For W3MoS8 (Pmm2), the biaxial strain in the (010) plane is varied until the mean nearest-neighbour distance comes within 0.0010 Å of 2.4049 Å, with each setting calculated in tblite at the GFN1-xTB level. No setting other than -3.6, -2.4, -1.2 and 0 % can be used in a run.

The initial setting is 0 %, for which the calculation gives 2.4186 Å. The value obtained so far is too high. Since stretching a crystal usually moves its atoms apart, the next run is made with −1.2 %, which gives 2.4113 Å. From a linear estimate based on the last two results, the target is expected near −2.3 %. The closest setting that can be used is −2.4 %, where 2.4046 Å is obtained. The search therefore ends, the target of 2.4049 Å having been reached within the tolerance after three runs.

The runs are summarized in the following table in chronological order.

| strain (%) | mean nearest-neighbour distance (Å) |
|---|---|
| 0 | 2.4186 |
| −1.2 | 2.4113 |
| −2.4 | 2.4046 |